## Screening ionisation energies of films that contain selenium

Goal: find, among 9 films that contain selenium, a crystal whose ionisation energy is 3.863 eV within 0.080 eV. Calculations use PBE in SIESTA, one candidate at a time. Previous calculations give these band gaps for the candidates.

```
candidate	crystal structure	film	band gap (eV)
Na2Au2TeSe(010)	Amm2	4.7 Å	0.742
InCuSeS(11-20)	R3m	4.0 Å	1.530
Sn2SeS(100)	Pmn2_1	6.2 Å	0.815
CuSbSe2(010)	Pnma	6.1 Å	0.830
Hf2Ti2SeO7(100)	–	8 Å, Se at the surface	2.568
ZnCd2Se2S(010)	Cm	8.4 Å	1.795
LaSeBr(010)	Pnma	6.8 Å	1.650
Pb2SeS(100)	Pmmn	8.6 Å	1.273
Y2Se2S(11-20)	P-6m2	8.8 Å	0.746
```

Guiding the choice: in earlier results for films that contain selenium, those with a larger band gap mostly had a higher ionisation energy. Starting with LaSeBr(010), the result is 5.741 eV. With the value too high, Na2Au2TeSe(010) comes next for its smaller band gap of 0.742 eV, and it gives 3.624 eV. The linear estimate from the last two results is a band gap of about 0.845 eV. Of the crystals left, CuSbSe2(010), at 0.830 eV, is nearest, and it gives 5.007 eV. Above target, so the next pick is Y2Se2S(11-20), whose band gap, 0.746 eV, is smaller. Result: 3.867 eV. That matches the target within tolerance, and the search ends with this crystal.